Finding the strain along [11-20] under uniaxial stress that gives Zr3HfWC5 (R3m) a chosen uniaxial stress

At what strain along [11-20] under uniaxial stress does the uniaxial stress of Zr3HfWC5 (R3m) come to 12.278 GPa, within 1.000 GPa? I answered this with PBEsol calculations in VASP. In practice, runs were possible at the following settings and no others: -3, -1.5, +1.5 and +3 %.

The first run, at −3 %, gives −14.214 GPa. It is known that more stretching needs more tensile stress. As the result up to this point was too low, this pointed towards −1.5 %, which gave −6.853 GPa.

A straight line through the last two runs reaches the target at about +2.4 %. The nearest available setting is +3 %, which gives 12.274 GPa. This lies close enough to the target of 12.278 GPa, and the search was therefore stopped after three runs.